Among 9 crystals of two elements, which has a band gap of 1.531 eV, within 0.090 eV? To find out, we calculated the band gap of one candidate at a time with PBE+D3 in PySCF 2.15.1. We did not relax the structures again. They had already been relaxed with PBEsol. For all candidates, the mean atomic mass is already known. The values are given in the following table.

| candidate | structure | mean atomic mass (u) |
|---|---|---|
| AlN | wurtzite | 20.5 |
| GaP | zinc blende | 50.3 |
| InN | wurtzite | 64.4 |
| BaTe | rock salt | 132.5 |
| BaH2 | Pnma | 46.4 |
| Ge3N4 | Fd-3m | 39.1 |
| Sn3N4 | I-43d | 58.9 |
| Ge3N4 | P6_3/m | 39.1 |
| GeO2 | rutile | 34.9 |

In earlier results for crystals of two elements, the mean atomic mass and the band gap mostly move in opposite directions, so that a higher mean atomic mass goes with a smaller band gap. We use this to pick candidates.

Starting with Ge3N4 (Fd-3m), we obtain a band gap of 2.148 eV. The value lies above the target. A crystal with a higher mean atomic mass is therefore next: GaP, whose mean atomic mass is 50.3 u. It gives 1.615 eV. That matches the target of 1.531 eV, so this is the crystal sought, found after two runs.